Finding the biaxial strain in the (0001) plane for a target density in B2O3 (R-3c)

At which biaxial strain in the (0001) plane does the density of B2O3 (R-3c) come to 2.352 g/cm³, within 0.008 g/cm³? This is answered with calculations in VASP, using r2SCAN+rVV10. We can run calculations at the following settings only: 0, +1, +2 and +3 %.

At 0 %, the first run gives 2.409 g/cm³.

The last value was too high. It is known that stretching a crystal usually lowers its density. We therefore try +1 %. With this setting the result is 2.357 g/cm³.

The result lies within the tolerance. The search took two runs in total.